Among 9 films that contain oxygen, we look for one with a work function of 4.109 eV, within 0.070 eV, calculating the work function with PBEsol in the unnamed code for one candidate at a time. Each candidate's mean nearest-neighbour distance is already available from earlier calculations, and we list these values here.

| candidate | crystal structure | film | mean nearest-neighbour distance (Å) |
|---|---|---|---|
| Mg2Sc6O(111) | Fm-3m | 15.6 Å | 2.41 |
| Ti2Nb2SO7(100) | – | 13 Å, S at the surface | 1.97 |
| CrCo2Pd3O6(010) | C2/m | 4.3 Å | 1.88 |
| Ba3IrO6(010) | – | 12 Å, O at the surface | 2.13 |
| Ba2CoAg2Se2O2(100) | I4/mmm | 6.0 Å | 2.37 |
| TaMoO4(100) | Cmmm | 13.9 Å | 1.96 |
| TiIrO4(010) | Cmmm | 12.9 Å | 1.93 |
| SrCu2O3(100) | Cmmm | 5.9 Å | 1.99 |
| Ca4As2O(100) | I4/mmm | 6.7 Å | 2.55 |

For films that contain oxygen, earlier results indicate that the work function is mostly smaller where the mean nearest-neighbour distance is larger. We rely on this when choosing candidates.

The first candidate is TaMoO4(100), with a work function of 4.348 eV.

Since the value is too high, the next candidate should have a larger mean nearest-neighbour distance. We chose SrCu2O3(100), with 1.99 Å, and found 4.075 eV.

That result lies within the tolerance, which makes this crystal the one sought. The search took two runs in total.